### A crystal of required isotopically pure lattice thermal conductivity at 300 K, sought among crystals of space group R-3 that contain oxygen

Which of 14 crystals of space group R-3 that contain oxygen has an isotopically pure lattice thermal conductivity at 300 K of 6.66 W/(m K), within 0.50 W/(m K)? The isotopically pure lattice thermal conductivity at 300 K is calculated for one candidate at a time with PBEsol in VASP. Earlier calculations give the Debye temperature of every candidate, as set out in the following table.

| candidate | elastic Debye temperature (K) |
|---|---|
| LiAlC2O6 | 691.5 |
| CaMgC2O6 | 603.2 |
| CdGeO3 | 424.2 |
| MgGeO3 | 697.0 |
| CaCdC2O6 | 432.5 |
| MgSnO3 | 553.8 |
| SrSnB2O6 | 485.0 |
| RbAlC2O6 | 478.7 |
| CsAlC2O6 | 426.0 |
| KAlC2O6 | 548.9 |
| MgTiO3 | 733.5 |
| MgSnB2O6 | 673.7 |
| MgCdC2O6 | 528.0 |
| CdTiO3 | 441.2 |

For crystals of space group R-3 that contain oxygen, earlier calculations indicate that the isotopically pure lattice thermal conductivity at 300 K is mostly higher where the Debye temperature is higher. The selection of candidates follows this trend.

KAlC2O6 is taken first. Its isotopically pure lattice thermal conductivity at 300 K is 4.90 W/(m K).

With the result below the target, CaMgC2O6 follows, having a Debye temperature of 603.2 K, which is higher. Its result is 6.88 W/(m K).

With the target of 6.66 W/(m K) met within the tolerance, the search ends here, after two runs, with this crystal.